At what pressure does the mean nearest-neighbour distance of Mg2Sn (antifluorite) reach 2.9213 Å, within 0.0050 Å? This is determined by calculations with r2SCAN in VASP. Runs may be made at 0, 1.5, 3, 4.5 and 6 GPa. No other settings are possible.

A first run is made at 1.5 GPa. It gives 2.8939 Å.

The value obtained is too low. Physically, pressure usually brings the atoms closer together. The search accordingly proceeds to 0 GPa, with a result of 2.9231 Å.

Since this is within the tolerance, the search is closed, having taken two runs in total.